Searching among single layers for a prescribed electron affinity

We seek, among 15 single layers, a crystal with an electron affinity of 4.864 eV to within 0.050 eV. Each candidate is calculated in turn with rSCAN, using GPAW 26.7.0. Before these calculations were made, the structures had been relaxed with a different method, r2SCAN.

Earlier calculations provide the band gap for every candidate, as collected below.

| candidate | band gap (eV) |
|---|---|
| NbS2Br2 | 1.9 |
| NbS2I2 | 1.7 |
| Hf3TeSeS4 | 1.1 |
| VReS4 | 1.1 |
| HfTeSe | 0.3 |
| InBr3 | 3.5 |
| InS | 2.2 |
| ZrS2 | 1.6 |
| TiPt2TeSe4S | 0.2 |
| Zr3TeSeS4 | 1.0 |
| In2SeS | 2.0 |
| Al3TeSeS | 2.1 |
| CuF2 | 1.6 |
| PtSnSe2S2 | 1.5 |
| GaIn5Te3Se3 | 1.8 |

Earlier results for single layers show that those with a larger band gap mostly have a smaller electron affinity. This guides the choice among the candidates.

Taking GaIn5Te3Se3 as the first candidate, we obtain an electron affinity of 4.103 eV.

As the last result is too low, we move to Zr3TeSeS4, whose band gap is smaller at 1.0 eV, and obtain 5.179 eV.

To bring the result down, a crystal with a larger band gap is chosen, namely PtSnSe2S2 at 1.5 eV, and it yields 4.896 eV.

That agrees with 4.864 eV within the tolerance, so this crystal is the one we were looking for.